**Finding the share of Si replaced by Sn at which SiO2 (P6_322) reaches a target mean nearest-neighbour distance**

We look for the share of Si replaced by Sn that brings the mean nearest-neighbour distance of SiO2 (P6_322) to 1.62 Å (tolerance 0.01 Å), calculating with PBEsol in GPAW. Only a fixed set of settings can be run here: 0, 25, 50, 75 and 100 %.

At 75 %, the result is 1.80 Å. The value is above the target. To see which way the setting acts, we try 100 % and get 1.93 Å. Going by a straight line through the last two results, the target should be near 40 %. At 50 %, the nearest setting, we get 1.68 Å.

That step went the right way but not far enough, so the next run is further on, at 25 %. It gives 1.65 Å. A linear estimate from the last two points puts the target near 0 %. We run the closest available setting, 0 %, and get 1.62 Å. That is within the tolerance, so the search stops here.